The search ran over 9 films that contain cadmium, looking for a surface energy of 0.353 J/m² within 0.005 J/m². Candidates were calculated one after another with PET-OMat-S+D3(BJ) in UPET 0.3.1. Here is the mean nearest-neighbour distance for each candidate, as known from earlier calculations.

| candidate | crystal structure | film | mean nearest-neighbour distance (Å) |
|---|---|---|---|
| Be2CdHgS4(11-20) | P3m1 | 5.6 Å | 2.212 |
| CdTe(10-10) | wurtzite | 11.9 Å | 2.791 |
| ZnCdTe2(11-20) | P3m1 | 6.8 Å | 2.681 |
| ZnCd3Te2Se2(11-20) | P3m1 | 4.4 Å | 2.598 |
| Cd4TeSeS2(010) | Cm | 6.4 Å | 2.564 |
| MgCdSe2(11-20) | P3m1 | 4.3 Å | 2.544 |
| CdSnSbP(11-20) | R3m | 4.4 Å | 2.558 |
| ZnCdSe2(11-20) | R3m | 16.8 Å | 2.489 |
| BeCdSeS(11-20) | R3m | 3.9 Å | 2.167 |

Among films that contain cadmium, earlier results showed a larger mean nearest-neighbour distance mostly going with a lower surface energy, and that guided which candidate we picked. The first candidate was CdTe(10-10), and its surface energy came out as 0.327 J/m². That was too low, so the next crystal had a smaller mean nearest-neighbour distance. It was ZnCdTe2(11-20), with 2.681 Å, and it gave 0.352 J/m². So this crystal was the one, and the search ended.